At what strain along [1-100] under uniaxial stress does Sn3PO4F3 (R3) reach a volume per atom of 19.309 Å³, to within 0.030 Å³? I run PBE calculations in CP2K to answer that. The available runs cover -0.8, 0, +0.8 and +1.6 %, with nothing in between.

I start at 0 % and get 19.114 Å³.
So far the value comes out too low. I choose +1.6 % next because stretching a crystal usually gives it more volume, and it gives 19.363 Å³.
Since the runs at 0 % and +1.6 % bracket the target, I run +0.8 % in between and get 19.223 Å³.
Although 19.309 Å³ falls between the results for the neighbouring settings +0.8 % and +1.6 %, neither of them comes within the tolerance, so the search ends without a match. Of the two, +1.6 % comes closest with 19.363 Å³, and interpolating linearly between them puts the target near +1.29 %.

I put all the runs described so far into the following table, in the order I made them.

| strain (%) | volume per atom (Å³) |
|---|---|
| 0 | 19.114 |
| 1.6 | 19.363 |
| 0.8 | 19.223 |